We want the mean nearest-neighbour distance of WMo2S6 (single layer) at 2.440 Å, within 0.001 Å, and need the biaxial strain in its plane that gets us there. Method: PBE, program: CP2K. The available settings are limited to 0, +1.2, +2.4 and +3.6 %, and the answer must be sought among these.

First run at 0 %: 2.415 Å. +2.4 % is the next setting to try, since the current value is too low and stretching a crystal usually moves its atoms apart. It comes out at 2.431 Å.

The linear estimate says about +3.7 %. We ran the nearest available setting, +3.6 %, and got 2.440 Å. This falls within the tolerance of the target, and the search ends after three runs.